Searching crystals of space group Fmm2 for a target minimum direct gap

Using r2SCAN in VASP, we calculate the minimum direct gap of 11 crystals of space group Fmm2 one at a time until one lies within 0.2 eV of 0.8 eV.

Known values of the mean nearest-neighbour distance from earlier calculations are given for all candidates in the table below.

```
candidate     mean nearest-neighbour distance (Å)
Si3Ge                                        2.36
TiSi3O8                                      1.63
Na2HgSnTe2S2                                 2.61
Li2ZnGeSe2S2                                 2.33
Cs2PtBr3F3                                   2.47
Lu3GeN3O2                                    2.02
ZrSi3O8                                      1.64
Ba3Ti2O7                                     2.14
Cs2PtCl3F3                                   2.40
Cs2PtI3F3                                    2.50
Cs2Pb2Br5Cl                                  3.07
```

Among crystals of space group Fmm2, a larger mean nearest-neighbour distance has mostly gone with a smaller minimum direct gap in earlier results. The search uses this to choose candidates.

The first candidate is TiSi3O8. Its minimum direct gap comes out as 4.8 eV. This is too high, so the next candidate has a larger mean nearest-neighbour distance: Na2HgSnTe2S2, with 2.61 Å. It gives 0.5 eV. The last two results, joined by a straight line, point to a mean nearest-neighbour distance near 2.54 Å. Running Cs2PtI3F3, whose mean nearest-neighbour distance of 2.50 Å is the nearest among those left, gives 0.9 eV. The result matches the target of 0.8 eV, so this is the crystal sought. The search ends after three runs.